Among 8 films that contain fluorine, we seek one with an electron affinity of 5.69 eV within 0.20 eV. The calculations use PBE as implemented in SIESTA, one candidate at a time. Structural relaxation preceded these calculations and used PBEsol. Known values of the band gap, from earlier calculations, are listed for each candidate in the table.

| candidate | crystal structure | film | band gap (eV) |
|---|---|---|---|
| MgZnHF3(110) | Cmcm | 4.5 Å | 6.31 |
| Cs2PdF6(110) | Fm-3m | 6.3 Å | 2.34 |
| Si3F(111) | – | 9 Å, H-capped, F at the surface | 0.90 |
| NaMgF3(100) | Pnma | 11.0 Å | 5.97 |
| AlFeF5(100) | Immm | 3.6 Å | 0.54 |
| Li2HfF6(10-10) | P-31m | 12.9 Å | 7.63 |
| SnF2(001) | P2_12_12_1 | 8.2 Å | 3.76 |
| Cs2NiF6(110) | Fm-3m | 12.5 Å | 1.38 |

Among films that contain fluorine, those with a larger band gap mostly have a smaller electron affinity, according to earlier results. The search uses this trend.

We start with NaMgF3(100), which gives 1.87 eV. The value lies below the target, so we move to a smaller band gap. Si3F(111) has 0.90 eV and gives 5.58 eV. The target, 5.69 eV, is thus met by this crystal. In total the search took two runs.